### Choosing the pressure that gives TaGaNi3Cu3 (Pmmm) a target lattice parameter a

This search seeks the pressure for which the lattice parameter a of TaGaNi3Cu3 (Pmmm) equals 3.676 Å within 0.003 Å. All runs are AM05 calculations in VASP. Only the settings 0, 4, 8 and 12 GPa are available for calculation.

Run 1 is at 0 GPa and gives 3.695 Å.

The last result was too high. The relevant physical fact is that pressure usually shortens the lattice parameters. Accordingly, 4 GPa was chosen next. This run gave 3.674 Å. The target is met within the tolerance. The search ends with this run.